Of 13 crystals that contain zirconium, which reaches a density of 8.16 g/cm³, within 0.20 g/cm³? Calculations with PET-OMat-S in UPET answer this, one candidate at a time.

The mean atomic mass of each candidate is already known:

| candidate | mean atomic mass (u) |
|---|---|
| ZrCoSi4 (Amm2) | 44 |
| ZrHf2NbO8 (P-4m2) | 56 |
| CaZrMn4Si4 (C2/m) | 46 |
| ZrTaNbGa9 (Cm) | 83 |
| ZrTi2NbO8 (C222) | 34 |
| ZrHfRu3N5 (Imm2) | 64 |
| ZrTi2VSi6Ge2 (C2) | 46 |
| Zr3Ag3Au2 (Pmm2) | 124 |
| Zr3W2Si3 (P6_3/mcm) | 91 |
| ZrVO4 (P-4m2) | 34 |
| ZrHfTiN3 (C2/m) | 60 |
| ZrVN2 (P3m1) | 43 |
| ZrV2N3 (P-3m1) | 39 |

Within crystals that contain zirconium, earlier results show mean atomic mass and density mostly rising together, a higher mean atomic mass with a higher density. This guides the search.

ZrTi2NbO8 is calculated first and gives 4.34 g/cm³.

The value falls short of the target, so the next candidate has a higher mean atomic mass. ZrTaNbGa9, at 83 u, gives 8.30 g/cm³.

That is close enough to the target, and this crystal is the one looked for.